Finding the biaxial strain in the (001) plane that gives MgGa2GeN4 (I-4) a chosen band gap

The target is a band gap of 1.933 eV for MgGa2GeN4 (I-4). A deviation of up to 0.005 eV is acceptable. We change the biaxial strain in the (001) plane and calculate with PBE in VASP. The crystal structures were relaxed before these calculations. This was done with another method, PBEsol. Only the following settings can be chosen for a run: -0.75, 0, +0.75 and +1.5 %.

At −0.75 %, the first calculation yields 2.037 eV.

The first run sat at one end of the range of settings, and its result came out too high. That leaves settings on one side only. The next run, at 0 %, gives 2.003 eV.

Draw a straight line through the last two runs. It reaches the target at about +1.54 %. The nearest available setting is +1.5 %, which gives 1.931 eV.

We have hit the target within the tolerance. The search is over.